### Search for the pressure that gives SrSnBr4 (P4/nmm) a target minimum direct gap

At which pressure does SrSnBr4 (P4/nmm) have a minimum direct gap of 2.947 eV? A deviation of up to 0.020 eV is accepted. The search uses r2SCAN+rVV10 calculations run in VASP. Calculations can be performed at 0, 1, 2, 3 and 4 GPa and at no other setting.

At 0 GPa, the first run gives 3.180 eV. The first run used a setting at one end of the range. Its result was too high. Only settings on one side now remain. The next run uses 2 GPa. It gives 3.018 eV. The last two results define a straight line. It meets the target near 2.9 GPa. The next run is at 3 GPa, the nearest available setting, and gives 2.942 eV. This value is within the tolerance around the target of 2.947 eV. The search is complete after three runs.